Screening films with (100) faces that contain tungsten for a wanted value of the density of states near the Fermi level

The task is to find, among 10 films with (100) faces that contain tungsten, one with a density of states near the Fermi level of 0.610 states/eV per atom ± 0.040 states/eV per atom. Candidates are calculated one after another with PBEsol in VASP.

The table below summarises the mean nearest-neighbour distance for each candidate, taken from earlier calculations.

<table>
<tr><th>candidate</th><th>crystal structure</th><th>film</th><th>mean nearest-neighbour distance (Å)</th></tr>
<tr><td>WSnO4(100)</td><td>Cmmm</td><td>6.8 Å</td><td>1.941</td></tr>
<tr><td>TaW(100)</td><td>Cmmm</td><td>9.6 Å</td><td>2.693</td></tr>
<tr><td>WMoN2(100)</td><td>Imm2</td><td>5.7 Å</td><td>2.077</td></tr>
<tr><td>RhW(100)</td><td>Pmma</td><td>11.0 Å</td><td>2.643</td></tr>
<tr><td>Ti2WSi6(100)</td><td>C2/m</td><td>8.1 Å</td><td>2.493</td></tr>
<tr><td>ZrWTe8(100)</td><td>P422</td><td>6.5 Å</td><td>2.824</td></tr>
<tr><td>HfNi4W(100)</td><td>C2/m</td><td>15.6 Å</td><td>2.506</td></tr>
<tr><td>HfWO4(100)</td><td>Cmmm</td><td>6.8 Å</td><td>1.942</td></tr>
<tr><td>V2W5Si5Ge3(100)</td><td>–</td><td>8 Å, V at the surface</td><td>2.572</td></tr>
<tr><td>Ni4WMo(100)</td><td>C2/m</td><td>3.8 Å</td><td>2.553</td></tr>
</table>

A guide for the search comes from earlier results for films with (100) faces that contain tungsten. Within this group, a larger mean nearest-neighbour distance mostly goes with a higher density of states near the Fermi level.

V2W5Si5Ge3(100) is calculated first, and its density of states near the Fermi level is 0.691 states/eV per atom. Because the last result exceeds the target, Ti2WSi6(100) is taken next for its smaller mean nearest-neighbour distance of 2.493 Å. Its result is 0.469 states/eV per atom. A linear estimate from the last two results places the target near a mean nearest-neighbour distance of 2.543 Å. The closest remaining candidate is Ni4WMo(100), with 2.553 Å, which yields 1.873 states/eV per atom. Assuming a linear relation through the last two results, the target corresponds to a mean nearest-neighbour distance of about 2.499 Å. The remaining candidate closest to this is HfNi4W(100), with a mean nearest-neighbour distance of 2.506 Å, and it yields 0.635 states/eV per atom. That is within the tolerance, so this is the crystal the search was meant to find.